Tuning the strain normal to the plane of MgTe (wurtzite) by biaxial strain in the (11-20) plane

The aim is to find the biaxial strain in the (11-20) plane that brings the strain normal to the plane of MgTe (wurtzite) to −1.100 % within 0.200 %, using PBEsol calculations performed in VASP. The available runs are restricted to the settings -2, -1, +1 and +2 %.

The first run, at −1 %, gives 1.132 %.

It is known that a crystal that is stretched in a plane usually gets thinner across it. With the present value too high, the appropriate next setting is +1 %, and it gives −1.046 %. The value is within the tolerance of the target, so the search stops here, after two runs in total.